### Matching a target effective electron mass within crystals of space group Fm-3m

The question here is which of 10 crystals of space group Fm-3m has an effective electron mass of 0.20 mₑ, within 0.02 mₑ. We calculate the effective electron mass for one candidate at a time with PBE in SIESTA.

Earlier calculations give the minimum direct gap for each candidate:

```
candidate   minimum direct gap (eV)
La2ScAlO6                      3.18
Cs2AgSbCl6                     2.38
Ba2TaAlO6                      3.54
Cs2AgSbI6                      1.29
CsLiTa2O6                      1.99
Cs2NaBiF6                      5.14
CaTi2SnO6                      1.59
Ba2ZrTiO6                      2.26
Ca2ZrTiO6                      2.41
Y2AlBiO6                       1.86
```

The choice is guided by a trend seen in earlier results for crystals of space group Fm-3m: the ones with a larger minimum direct gap mostly have a larger effective electron mass.

First up is Y2AlBiO6, with an effective electron mass of 0.56 mₑ. Too high, so the next candidate should have a smaller minimum direct gap. We take Cs2AgSbI6 (1.29 eV) and get 0.19 mₑ. So this crystal matches within the tolerance, and the search stops here.